# Tuning the transverse speed of sound of C (diamond) through the pressure

The aim is to find the pressure at which the transverse speed of sound of C (diamond) reaches 12.27 km/s within 0.01 km/s. Each run uses PBE in Quantum ESPRESSO. Only the settings 0, 4, 8 and 12 GPa are available for calculation.

Starting at 12 GPa, the result is 12.31 km/s. At the starting setting, which lies at one end of the range, the value came out too high. All remaining candidates lie on one side of this setting. Of these, 4 GPa was run next. Its result is 12.23 km/s.

A linear estimate gives about 8.0 GPa. The nearest setting that can be used is 8 GPa. It gives 12.27 km/s. The deviation from 12.27 km/s is within the tolerance. In total, the search took three runs.

The following table gives every run described above, in the order of execution.

| pressure (GPa) | transverse speed of sound (km/s) |
|---|---|
| 12 | 12.31 |
| 4 | 12.23 |
| 8 | 12.27 |